For GeSe (rock salt), the question was at which biaxial strain in the (001) plane its volume per atom would equal 22.218 Å³, within 0.100 Å³. It was answered with MS2 calculations run in GPAW. No runs were possible at settings other than -1.5, 0, +1.5 and +3 %.

The first run, at 0 %, gave 21.609 Å³. At this point the result was too low. It is known that stretching a crystal usually gives it more volume, so the search moved to +1.5 %. This gave 22.246 Å³. Since this lay within the tolerance, the search was complete.